## The volume per atom that gives Mg (fcc) a chosen pressure

The task is to find a volume per atom for Mg (fcc). At that volume per atom, the pressure should be -1.0 GPa, within 0.2 GPa. Calculations with HSE06 in the unnamed code answer this. The settings at which a calculation may be performed are restricted to 21.703, 22.155, 22.607, 23.512 and 23.964 Å³.

At 23.512 Å³, the first run yields -0.5 GPa. So far the result was too high. It is known that a smaller volume means a higher pressure. That pointed to 23.964 Å³ as the next setting. The run gave -1.1 GPa. This is within the tolerance. The search ends here.